Step by step: reaching a chosen band gap in ZnTe (zinc blende) by changing the biaxial strain in the (110) plane

At which biaxial strain in the (110) plane does the band gap of ZnTe (zinc blende) reach 1.111 eV, within 0.010 eV? We answer this with calculations using WC in SIESTA 5.4.2. Runs are available at 0, +0.5, +1 and +1.5 % and at no other settings.

Our starting point is 0 %, which gives 1.241 eV. The value from the first run, made at the end of the range, is too high. The remaining settings all lie on one side, so +0.5 % comes next. It yields 1.177 eV. A straight line through the last two runs reaches the target at about +1.02 %. The nearest available setting is +1 %, which gives 1.110 eV. We are now close enough to the target of 1.111 eV, and the search is complete after three runs.